For Al2Cu (I4/mcm), we seek the strain along [100] under uniaxial stress that brings the volume per atom to 14.55 Å³, allowing a deviation of 0.01 Å³. The values come from GPAW 26.7.0 calculations with PBEsol. Calculations are available at -2.25, -1.5, -0.75 and 0 % and at no other settings.

A first calculation is made at -1.5 % and returns 14.45 Å³. The value so far is too low. Since stretching a crystal usually gives it more volume, the next setting is 0 %, which gives 14.55 Å³. Since this falls within the tolerance, the search is complete.